Which of 12 indium-doped crystals that contain selenium has a substitution energy of 0.67 eV, within 0.03 eV? The substitution energy is calculated with PET-OMAD-S in UPET for one candidate at a time.

Earlier calculations provide the change in volume per atom for every candidate, as collected in the following table.

```
candidate	crystal structure	defect	change in volume (%)
ZnCu2SiSe4	I-4	In-doped, cell of 32 atoms	2.01
Zn3Ga2Se6	R3	In-doped, cell of 33 atoms	1.63
HgPt2Se3	P-3m1	In-doped, cell of 36 atoms	1.62
SnSeS	I4_1md	In-doped, cell of 24 atoms	-0.02
Pb6SeS5	P2/m	In-doped, cell of 24 atoms	-1.55
CdPbSe2	R-3m	In-doped, cell of 28 atoms	-1.17
Zn2SeS	P-4m2	In-doped, cell of 32 atoms	2.16
Sn4Pb2Te3Se3	P2/m	In-doped, cell of 24 atoms	-0.54
Li2CdGeSe4	I-42m	In-doped, cell of 40 atoms	0.27
Cd3Se2S	P-3m1	In-doped, cell of 24 atoms	0.39
ZnCdSe2	R3m	In-doped, cell of 28 atoms	2.46
TlMo3Se3	P6_3/m	In-doped, cell of 28 atoms	-0.61
```

Earlier results for indium-doped crystals that contain selenium show that those with a larger change in volume per atom mostly have a higher substitution energy, which guides the choice among these candidates. The search starts with In-doped Zn2SeS, which gives 1.10 eV. With the result above the target, In-doped Cd3Se2S is chosen for its smaller change in volume per atom of 0.39 %. It gives -0.17 eV. By a linear estimate from the last two results, the target corresponds to a change in volume per atom of about 1.56 %. The closest remaining candidate, In-doped HgPt2Se3 at 1.62 %, gives 0.54 eV. A straight line through the last two results puts the target at a change in volume per atom of about 1.85 %. Of those left, In-doped ZnCu2SiSe4 comes nearest (2.01 %), and it gives 0.90 eV. Taking a straight line through the last two results, a change in volume per atom of about 1.76 % should meet the target. This makes In-doped Zn3Ga2Se6, at 1.63 %, the next choice, and it gives 0.66 eV. Since this is within the tolerance of the target value, this crystal is the one that was looked for, found after five runs.